At which biaxial strain in its plane does the electron affinity of GaSbBr6 (single layer) reach 4.699 eV, within 0.010 eV? Calculations with PBE in VASP 6.6.1 answer this. We can compute the crystal only at 0, +1.5, +3 and +6 %.

At 0 %, the calculation returns 4.499 eV. No setting lies past the first one, and that first run gives a value that is too low. The search therefore turns to the remaining side and tries +1.5 %, which produces 4.517 eV. The last step went the right way but not far enough, so we move on to +3 %. It gives 4.572 eV. A linear estimate from the last two results points to about +6.5 %. We run the closest setting, +6 %, and get 4.705 eV. That is within the tolerance, so the search stops here.

Here are all the runs, in the order they were made.

```
strain (%)  electron affinity (eV)
0                            4.499
1.5                          4.517
3                            4.572
6                            4.705
```